Which of 11 crystals of space group Pm comes to a volume per atom of 17.34 Å³, within 0.30 Å³? Calculations with PBEsol in VASP 6.6.1, made one candidate at a time, answer this.

The following table gives the known mean atomic mass for every candidate.

| candidate | mean atomic mass (u) |
|---|---|
| Ta2NbPO2 | 86.3 |
| Zr4As5P3 | 69.4 |
| Hf3Pt4Si | 168.0 |
| FeNi3B4 | 34.4 |
| Co6Ni2SiGe3 | 59.7 |
| ZrHf2TiSi4 | 76.1 |
| NiPtRu2Ge4 | 93.3 |
| Ta4NbCr3C4 | 85.1 |
| TiPt4Si3 | 114.1 |
| MgCdHg2SeS3 | 89.1 |
| FeCo2Ni3Pd2 | 70.3 |

Earlier results for crystals of space group Pm show that those with a higher mean atomic mass mostly have a larger volume per atom, and I used this to guide the choice.

A first calculation for Ta2NbPO2 gave 13.27 Å³.

The value was too low. TiPt4Si3 has a higher mean atomic mass (114.1 u) and gave 15.39 Å³.

This is too low, so I turned to a crystal with a higher mean atomic mass: Hf3Pt4Si, whose mean atomic mass is 168.0 u. It gave 17.41 Å³.

This crystal is the one that was sought, and the search ended after three runs.